## Adjusting pressure to reach a target lattice parameter a for RuGeSe4 (Cmmm)

The question is which pressure brings the lattice parameter a of RuGeSe4 (Cmmm) to 8.2677 Å, within 0.0050 Å. It is answered by PBE calculations carried out with VASP. Runs are available at 0, 0.5, 1 and 2 GPa and at no intermediate or further settings.

At 0 GPa, the first calculation gives 8.2892 Å. Because pressure usually shortens the lattice parameters, a value that is too high indicates which side to search. The next setting was 0.5 GPa, and the result was 8.2657 Å. This meets the target within the tolerance. The search stops here, with two runs made in total. Interpolated between the calculated points, the setting for exactly 8.2677 Å is about 0.457 GPa.